The task is to find the pressure at which La2MgBiO6 (R-3) has a lattice parameter c of 13.68 Å, within 0.04 Å, using revPBE+D3(BJ) in CP2K. Calculations are available only at 0, 4, 8 and 12 GPa.

Starting at 0 GPa, the value is 14.06 Å. 8 GPa comes next and gives 13.60 Å. It was chosen because the value so far is too high and pressure usually shortens the lattice parameters.

The runs at 0 GPa and 8 GPa lie on either side of the target. At 4 GPa, between them, the value is 13.80 Å. Between 4 GPa and 8 GPa no further setting exists, although the target of 13.68 Å falls between their results. Neither is close enough. 8 GPa comes closest, at 13.60 Å, and a straight line through both results reaches the target at roughly 6.4 GPa.